The aim is the biaxial strain in the (001) plane at which GaCdCu (Pmmm) has a volume per atom of 17.17 Å³, to within 0.03 Å³. Calculations use PBEsol in Quantum ESPRESSO. Only the settings -2.25, -1.5, -0.75 and 0 % are available for calculation, and no values in between can be run.

The first run, at −0.75 %, gives 17.39 Å³.

It is known that stretching a crystal usually gives it more volume. Because the current value is too high, the next run used −1.5 % and obtained 17.19 Å³. Since the result is within the tolerance, the search ends.